Which of 8 crystals with the Heusler structure has a minimum optical phonon frequency of 183 cm⁻¹, within 4 cm⁻¹? The minimum optical phonon frequency is calculated for one candidate at a time with LDA in SIESTA.

The table below lists the mean nearest-neighbour distance for each candidate. These values come from earlier calculations.

| candidate | mean nearest-neighbour distance (Å) |
|---|---|
| MnAlRu2 | 2.5396 |
| YInCu2 | 2.7949 |
| CsNa2P | 3.2050 |
| YInAg2 | 2.9476 |
| TiTaRu2 | 2.6645 |
| LiAl2Cu | 2.5677 |
| YInAu2 | 2.9535 |
| Sc2ZnIr | 2.7596 |

For crystals with the Heusler structure, earlier results give a useful rule: when the mean nearest-neighbour distance is larger, the minimum optical phonon frequency is mostly lower. The choice below follows this rule.

The first candidate is MnAlRu2. Its minimum optical phonon frequency comes out as 230 cm⁻¹.

To lower the result, we choose a larger mean nearest-neighbour distance. The candidate Sc2ZnIr (2.7596 Å) gives 114 cm⁻¹.

Linear estimate: a mean nearest-neighbour distance of about 2.6287 Å. Nearest candidate left: TiTaRu2, with 2.6645 Å. Result: 173 cm⁻¹.

From the last two results, a straight line points to a mean nearest-neighbour distance near 2.6484 Å. LiAl2Cu is nearest among those left, with 2.5677 Å, and gives 198 cm⁻¹.

The search ends here without a match. From the results so far and the rule that guided the search, the wanted crystal should have a mean nearest-neighbour distance between 2.5677 Å and 2.6645 Å. None of the untried candidates falls in that range. The closest result was that of TiTaRu2, at 173 cm⁻¹.